The aim is to find the biaxial strain in the (001) plane at which SnTe (rock salt) attains an in-plane stress of 3.375 GPa, to within 0.400 GPa. Calculations with PBEsol in ABINIT 10.8.3 provide the answer. Runs are available at -3, -1.5, +1.5 and +3 % and at no other settings.

A first run at −1.5 % returns −2.345 GPa. The search now has a value that is too low. Because more stretching needs more tensile stress, it turns to +1.5 %, and this run produces 1.909 GPa. Drawing a straight line through the two latest results puts the target near +2.5 %. At +3 %, the closest setting on offer, the result is 3.432 GPa. This meets the target of 3.375 GPa within the tolerance, so no further runs are needed.